# Which share of Cs replaced by K brings Cs3GaCl6 (Fm-3m) to the target lattice parameter a?

Here we search for the share of Cs replaced by K at which the lattice parameter a of Cs3GaCl6 (Fm-3m) equals 10.968 Å to within 0.020 Å, using PBEsol in GPAW 26.7.0. We can only run the calculation at 0, 33.3, 66.7 and 100 %.

To begin with, we calculate at 0 % and get 11.061 Å.
A first run at the outermost setting gave a value that was too high. The only way to go from there is toward the other end, so we tried 33.3 % next and got 11.020 Å.
The linear estimate from the last two runs is about 76 %. The nearest setting we can use is 66.7 %, and it gives 10.976 Å.
This meets the target of 10.968 Å within the tolerance, so no further runs are needed.

To keep things easy to follow, all runs are collected below in the order they were done.

```
share replaced (%)   a (Å)
0                   11.061
33.3                11.020
66.7                10.976
```